At what pressure does the mean nearest-neighbour distance of B2AsN (P-4m2) come to 1.7603 Å, within 0.0010 Å? This is answered by calculations with r2SCAN, carried out in VASP 6.6.1. The data set contains runs for 0, 2, 4 and 8 GPa, and for no other settings.

The first run, at 0 GPa, gives 1.7834 Å. So far the value is too high. It is known that pressure usually brings the atoms closer together. This points to 4 GPa as the next setting, and the run there gives 1.7715 Å. The last two runs define a straight line that meets the target at about 7.8 GPa. The nearest setting available is 8 GPa, where the calculation gives 1.7605 Å. The result is within the tolerance, so the search stops here.